## Crystals of space group R3m screened by Debye temperature

Among 10 crystals of space group R3m, a crystal with a Debye temperature of 155.11 K, within 6.00 K, was sought. Candidates were calculated one after another with PET-MAD-S 1.6 in UPET. The table below gave the known mean atomic mass of each candidate.

```
candidate    mean atomic mass (u)
HgCdSe2                    117.74
MgHgTeSe                   107.87
Mg3PbTe2Se2                 86.66
Ga4InAs4N                   70.74
Ga2In2SbP3                  72.97
Zn5TeS4                     58.27
MgSiAsP                     39.57
Al2Ga2Sb3As                 79.20
In7Sb2As4P                  98.42
Ge9Sn                       77.24
```

In earlier results for crystals of space group R3m, those with a higher mean atomic mass had mostly shown a lower Debye temperature. The candidates were selected on this basis.

1. Ge9Sn was calculated first and gave 282.98 K.
2. The result exceeded the target, and MgHgTeSe, whose mean atomic mass was 107.87 u, was chosen for its higher mean atomic mass. It gave 168.90 K.
3. The linear estimate from the last two results pointed to a mean atomic mass of about 111.57 u, and HgCdSe2, whose mean atomic mass was 117.74 u, came closest of the remaining crystals. It gave 156.86 K.

With this result, the crystal that had been sought was found after three runs.